At which share of Co replaced by Ru does the lattice parameter c of Co3Rh (P-6m2) come to 8.15 Å, within 0.02 Å? Calculations with PBEsol, carried out in VASP, are used to answer this. A run may be performed at each of the settings 0, 22.2, 55.6, 77.8 and 100 %, but at no other setting.

A first run is made at 0 %. It gives 8.07 Å. The first run, at the extreme setting, gave a value that was too low, which leaves only one direction open. The run at 22.2 % comes next and yields 8.14 Å. This result is acceptable within the tolerance, which ends the search.